Search among 12 crystals of space group Pmc2_1 for a formation energy of −0.478 eV/atom within 0.100 eV/atom, calculating one candidate at a time with PBEsol in the unnamed code. The table gives the mean nearest-neighbour distance of each candidate, taken from earlier calculations.

| candidate | mean nearest-neighbour distance (Å) |
|---|---|
| SrSc2NbO6 | 2.1046 |
| PdPtGe2 | 2.4842 |
| TiAl2Ni | 2.6185 |
| CoNiGe2 | 2.3128 |
| AlBN2 | 1.6562 |
| SrTaNO2 | 2.0812 |
| SrSc2ZrO6 | 2.0964 |
| NiPdSiGe | 2.3567 |
| NiPtSi2 | 2.3163 |
| Ta2SiC | 2.2263 |
| Na2SrCdSb2 | 3.0688 |
| ZnAlNO | 1.8660 |

In earlier results for crystals of space group Pmc2_1, the formation energy is mostly higher when the mean nearest-neighbour distance is larger. This is used to pick candidates.

Run 1 is NiPtSi2, with formation energy at −0.664 eV/atom.

That is too low, so the next candidate has a larger mean nearest-neighbour distance: NiPdSiGe, with 2.3567 Å. It gives −0.505 eV/atom.

This crystal meets the target of −0.478 eV/atom within tolerance. Search ends.